Finding the strain along [100] under uniaxial stress that gives Y4AlPd4Bi (P4/m) a chosen density

The task was to set the strain along [100] under uniaxial stress so that Y4AlPd4Bi (P4/m) had a density of 7.505 g/cm³, within 0.006 g/cm³. Calculations with PW91 in SIESTA answered it. We could run the calculations at -3, -1.5, 0, +1.5 and +3 % and at no other settings.

First we tried +1.5 %. That gave 7.534 g/cm³. The current value was too high. The next step followed from the fact that stretching a crystal usually lowers its density. We chose +3 %. It gave 7.507 g/cm³. The result was close enough to the target of 7.505 g/cm³. The search ended after two runs.